Calculations with PBEsol, performed in GPAW, are used to locate the biaxial strain in the (001) plane at which C (diamond) has a maximum zone-centre phonon frequency without LO shift of 1268.4 cm⁻¹, within 3.0 cm⁻¹. Within this study, a crystal can be computed at 0, +1.2, +2.4 and +3.6 % only.

The search begins at 0 %, where the result is 1310.1 cm⁻¹.

Since the first run already used an extreme setting and its result came out too high, there was no choice about the direction of the next step. That step was +2.4 %, with a result of 1270.5 cm⁻¹.

The value is acceptably close to 1268.4 cm⁻¹, and no further runs are required.